The biaxial strain in the (001) plane at which the density of TiVO4 (Pmc2_1) reaches 2.76 g/cm³, within 0.01 g/cm³, is sought by calculations with PBE in VASP 6.6.1. Calculations are available for -1, 0, +1 and +2 % only.

Starting at 0 %, a value of 2.73 g/cm³ is obtained. The result is too low, and stretching a crystal usually lowers its density. The next setting is therefore -1 %, for which 2.76 g/cm³ is obtained. The target of 2.76 g/cm³ is met at -1 %, with 2.76 g/cm³, after two runs.